# Finding the biaxial strain in the (001) plane that gives Sr3CaSe4 (Cmmm) a chosen mean nearest-neighbour distance

The question here is at which biaxial strain in the (001) plane the mean nearest-neighbour distance of Sr3CaSe4 (Cmmm) reaches 3.04 Å, within 0.01 Å. We answer it with PBE calculations in VASP. The available settings are limited to -2.4, -1.6, -0.8 and 0 %.

The first run, at 0 %, gives 3.08 Å. Our current value is too high, and stretching a crystal usually moves its atoms apart. The search therefore moves to −0.8 %, which gives 3.06 Å. A straight line through the last two runs reaches the target at about −1.60 %. The nearest setting available is −1.6 %, which gives 3.04 Å. That is within the tolerance, so the search ends here.